**Searching among crystals that contain germanium for a given effective electron mass**

I wanted to find out which of 9 crystals that contain germanium had an effective electron mass of 0.59 mₑ, within 0.01 mₑ. The candidates were calculated one at a time with SCAN in GPAW 26.7.0. The crystal structures used here had been relaxed beforehand with r2SCAN.

Before the search, the band gap of each candidate was collected from earlier calculations:

```json
[
  {"candidate": "SiGeO4 (P1)", "band gap (eV)": 5.07},
  {"candidate": "AlGeP (P3m1)", "band gap (eV)": 0.96},
  {"candidate": "SiGeN2O (Cc)", "band gap (eV)": 4.46},
  {"candidate": "Ge2N2O (Cmc2_1)", "band gap (eV)": 3.31},
  {"candidate": "MgGeO2 (R-3m)", "band gap (eV)": 1.16},
  {"candidate": "Cs2GeH6 (Fm-3m)", "band gap (eV)": 1.90},
  {"candidate": "Si3GeN4O2 (P1)", "band gap (eV)": 4.85},
  {"candidate": "GeO2 (P6_222)", "band gap (eV)": 3.85},
  {"candidate": "CsGeI3 (cubic perovskite)", "band gap (eV)": 0.55}
]
```

Earlier results for crystals that contain germanium showed that those with a larger band gap mostly had a larger effective electron mass, and this was used to guide the choice of candidates.

First, Ge2N2O was calculated, giving an effective electron mass of 0.31 mₑ. The value was too low. The next candidate therefore had a larger band gap: SiGeO4, with 5.07 eV, which gave 0.58 mₑ. This crystal was therefore the one sought, found after two runs.